# Locating the share of S replaced by Se at which HgSbS3 (single layer) attains a given effective electron mass

To establish the share of S replaced by Se that gives HgSbS3 (single layer) an effective electron mass of 0.40 mₑ (tolerance 0.01 mₑ), a series of GLLB-SC calculations was performed with GPAW. The geometries were taken from earlier relaxations performed with PBEsol. Runs are available at 0, 33.3, 66.7, 83.3 and 100 % and at no other settings.

We began at 100 %, which yielded 0.18 mₑ.

An extreme setting was used for the first run, and its value fell short of the target. The remaining candidates therefore all lay to one side of it. Moving to 83.3 % gave 0.22 mₑ.

A straight line through the last two points reaches the target at about 8 %. The nearest available setting is 0 %, which gave 0.48 mₑ.

The last two results, joined by a straight line, point to about 26 %. A calculation at the nearest available setting, 33.3 %, gave 0.40 mₑ.

The result is within the tolerance, and no further runs were needed. In total the search took four runs.